Target ionisation energy among films with (11-20) faces

I look among 10 films with (11-20) faces for one with an ionisation energy of 4.851 eV within 0.100 eV, calculating each candidate in turn with revTPSS in VASP 6.6.1. All structures come from an earlier relaxation with PBEsol. I list below the band gap of each candidate, as known from earlier calculations.

```
candidate           crystal structure    film  band gap (eV)
Ga5As4P(11-20)                    R3m   6.0 Å           0.18
KMgAs(11-20)                   P6_3mc   4.5 Å           1.24
Zn3Cd2Se2S3(11-20)                R3m   4.0 Å           2.68
In3AsP2(11-20)                   P3m1   8.4 Å           1.27
Na4HgP2(11-20)                   R-3m   5.0 Å           0.98
Ge2TeS(11-20)                     R3m   4.0 Å           0.97
PbS(11-20)                  NiAs type  12.2 Å           0.66
Zn2SeS(11-20)                    P3m1   7.8 Å           2.69
Sn2TeSe(11-20)                   R-3m   4.3 Å           1.13
In2AsP(11-20)                    P3m1   8.4 Å           1.47
```

For films with (11-20) faces, a larger band gap has mostly gone with a higher ionisation energy in earlier results, and this guided my choice.

1. My first calculation is for Zn2SeS(11-20) and gives 6.047 eV.
2. That is too high, so I take a crystal with a smaller band gap next: In2AsP(11-20), with 1.47 eV. It gives 5.251 eV.
3. A linear estimate from the last two results points to a band gap near 0.86 eV. The closest remaining candidate is Ge2TeS(11-20), at 0.97 eV, which gives 4.908 eV.

This crystal meets the target of 4.851 eV, which ends the search.